Screening crystals that contain magnesium by effective electron mass

I searched 8 crystals that contain magnesium for an effective electron mass of 0.38 mₑ, allowing 0.01 mₑ. The calculations were made with r2SCAN in VASP 6.6.1, one candidate after another.

The following table gives the band gap of the candidates, taken from earlier calculations.

```
candidate	structure	band gap (eV)
MgIn2GeO6	P-6m2	0.427
MgSe	P6_3mc	3.345
MgZnAl4O8	F-43m	5.287
MgZn7Se2S6	P3m1	2.163
MgPb2Te2Se	I4mm	0.648
MgBeHg2Te4	P3m1	0.573
Mg2Zn3TeS4	R3m	0.695
KMgScH6	P-6m2	1.479
```

The search was guided by a trend seen in earlier results for crystals that contain magnesium, namely that a larger band gap mostly comes with a larger effective electron mass.

1. The first candidate was MgSe, for which the effective electron mass came out as 0.22 mₑ.
2. Since this falls short of the target, I turned to a crystal with a larger band gap, namely MgZnAl4O8 (5.287 eV), and obtained 0.38 mₑ.

This result, 0.38 mₑ for MgZnAl4O8, is within the tolerance, so the search ended after two runs.